## Selecting from crystals that contain aluminium by formation energy

We have 9 crystals that contain aluminium and want one with a formation energy of -0.69 eV/atom, within 0.06 eV/atom. The formation energy is calculated for one candidate at a time, with r2SCAN using GPAW 26.7.0. For each candidate, the volume per atom is known from earlier calculations:

| candidate | structure | volume per atom (Å³) |
|---|---|---|
| TiAlRh2 | P4/mmm | 14.238 |
| Al2Ir | P4/mmm | 16.996 |
| AlCuO2 | P3m1 | 11.065 |
| Al2Cu | P4/mmm | 15.971 |
| TaNb5Al4Mo6 | C2 | 16.247 |
| Hf2AlC | Imm2 | 15.596 |
| LuScAl2O6 | P2_1/c | 11.087 |
| AlGa2InSb4 | P-42m | 30.335 |
| Al3Ga2Sb4As | Cm | 27.808 |

For crystals that contain aluminium, a larger volume per atom has mostly gone together with a higher formation energy in earlier results. We use this to decide which candidate to try.

1. The search starts with AlCuO2, which gives -1.78 eV/atom.
2. As the value falls short of the target, a crystal with a larger volume per atom is chosen next. This is Al2Ir, at 16.996 Å³, and the result is -0.73 eV/atom.

That is close enough to -0.69 eV/atom, and the search ends with this crystal.